Among 12 crystals that contain platinum, we searched for one with a maximum zone-centre phonon frequency without LO shift of 616.4 cm⁻¹ to within 10.0 cm⁻¹. Each candidate was calculated in turn with PET-OMat-S as implemented in UPET. For all candidates, the mean atomic mass is known in advance, as listed below.

```json
[
  {"candidate": "PtIrSi2", "structure": "P4/mmm", "mean atomic mass (u)": 110.9},
  {"candidate": "Ti2VPt", "structure": "Heusler", "mean atomic mass (u)": 85.4},
  {"candidate": "Zn2Pt", "structure": "antifluorite", "mean atomic mass (u)": 108.6},
  {"candidate": "Fe3CoNiPt", "structure": "P4mm", "mean atomic mass (u)": 80.0},
  {"candidate": "PtIrSi2", "structure": "Pmc2_1", "mean atomic mass (u)": 110.9},
  {"candidate": "MnCoPt6", "structure": "P4/mmm", "mean atomic mass (u)": 160.5},
  {"candidate": "Rb4CrPtF12", "structure": "R-3m", "mean atomic mass (u)": 45.4},
  {"candidate": "BaNbPt4", "structure": "F-43m", "mean atomic mass (u)": 168.4},
  {"candidate": "Al3Cu2Pt", "structure": "Fmm2", "mean atomic mass (u)": 67.2},
  {"candidate": "Fe5Co6CuPt2", "structure": "P4mm", "mean atomic mass (u)": 77.6},
  {"candidate": "CoPtTe2", "structure": "P-3m1", "mean atomic mass (u)": 127.3},
  {"candidate": "ZnAgPt2", "structure": "P4/mmm", "mean atomic mass (u)": 140.9}
]
```

Among crystals that contain platinum, a higher mean atomic mass mostly goes with a lower maximum zone-centre phonon frequency without LO shift, according to earlier results. We use this to guide the search.

For the first candidate, BaNbPt4, the maximum zone-centre phonon frequency without LO shift came out as 202.4 cm⁻¹.

Since the value was below the target, we chose a crystal with a lower mean atomic mass. The choice was Rb4CrPtF12, at 45.4 u, which gave 617.8 cm⁻¹.

It is therefore the crystal that was looked for. The search required two runs.